### Screening crystals that contain nickel by volume per atom

Among 11 crystals that contain nickel, we look for one with a volume per atom of 17.6 Å³ ± 0.4 Å³. Candidates are calculated one by one with rMS-RPBEl in VASP 6.6.1. Already known for every candidate is its mean atomic mass:

| candidate | mean atomic mass (u) |
|---|---|
| Al4Ni3Ru (P4/mmm) | 48 |
| NiTe2 (CdI2 type) | 105 |
| In4NiAg (P4/mmm) | 104 |
| FeNiPt2 (P4/mmm) | 126 |
| NiSe2 (Pnnm) | 72 |
| In4NiPd (P4/mmm) | 104 |
| FeNi3 (Cu3Au type) | 58 |
| InNi3N (Pm-3m) | 61 |
| Zr3Al3NiCu2 (P-62m) | 60 |
| In4NiCu (P4/mmm) | 97 |
| Al4Ni3Ag (P4/mmm) | 49 |

Guide: among crystals that contain nickel, earlier results link a higher mean atomic mass with a larger volume per atom in most cases.

For InNi3N, the first candidate, the volume per atom is 11.4 Å³. Since the value is too low, the next candidate has a higher mean atomic mass: In4NiCu, with 97 u. Result: 20.2 Å³. To lower the result, the next crystal has a lower mean atomic mass: NiSe2, 72 u, giving 17.8 Å³. That is the crystal we were looking for, found after three runs.